On the biaxial strain in the (110) plane required for a given band gap of Sr3HfTi2O9 (P4/mmm)

This section seeks the biaxial strain in the (110) plane that brings the band gap of Sr3HfTi2O9 (P4/mmm) to 2.019 eV within 0.008 eV, using a series of PBEsol+U calculations in SIESTA. Prior to these calculations, all structures were relaxed with r2SCAN. The set of settings at which calculations were possible is limited to -1.6, -0.8, 0, +0.8 and +1.6 %.

The search begins at 0 %, where the value obtained is 2.073 eV. The value lies above the target. To establish the direction in which to proceed, a second run is made at −1.6 %, with the result 2.114 eV. On a linear estimate from the last two points, the target should be reached at roughly +2.11 %. At +1.6 %, the nearest setting available, the calculation gives 1.959 eV. Between 0 % and +1.6 % the value passes through the target. A calculation at +0.8 %, inside this range, gives 2.020 eV. The search is thus complete after four runs: +0.8 % gives 2.020 eV, which is within the tolerance.